This search fixes the share of Ga replaced by Al for which GaInN2 (Cm) reaches a density of 5.9 g/cm³, give or take 0.1 g/cm³. Calculations: PET-MAD-S 1.6+D3(BJ), UPET. The only settings we can calculate are 0, 33.3, 66.7 and 100 %.

We start at 33.3 % and get 6.3 g/cm³. That is too high, and one run does not show which way to go. A second run at 66.7 % gives 5.9 g/cm³. This is within the tolerance, so the search stops here.